Here the search runs over 9 crystals of three elements. The aim is an effective electron mass of 0.663 mₑ, within 0.020 mₑ, and each candidate is calculated separately with LDA in CP2K. Earlier calculations give the minimum direct gap of every candidate. These values are collected in the following table.

<table>
<tr><th>candidate</th><th>structure</th><th>minimum direct gap (eV)</th></tr>
<tr><td>ZrCoSb</td><td>half-Heusler</td><td>1.758</td></tr>
<tr><td>Zn7SeS6</td><td>Imm2</td><td>1.755</td></tr>
<tr><td>YAlN2</td><td>R-3m</td><td>1.948</td></tr>
<tr><td>AlGa5As6</td><td>Pm</td><td>0.630</td></tr>
<tr><td>AlBN2</td><td>Pca2_1</td><td>4.491</td></tr>
<tr><td>Cd3Se2S</td><td>Imm2</td><td>0.489</td></tr>
<tr><td>RbCdBr3</td><td>cubic perovskite</td><td>1.121</td></tr>
<tr><td>BPO4</td><td>I-4</td><td>8.047</td></tr>
<tr><td>Y2Ga5N7</td><td>R-3m</td><td>1.042</td></tr>
</table>

The choice is guided by what earlier results show for crystals of three elements: a larger minimum direct gap usually comes with a larger effective electron mass.

The search starts with Zn7SeS6. Its effective electron mass is 0.150 mₑ. The result lies below the target. We therefore turn to a crystal with a larger minimum direct gap, namely AlBN2 (4.491 eV), and obtain 0.650 mₑ. Its result lies within the tolerance of the target, so this is the crystal sought, found after two runs.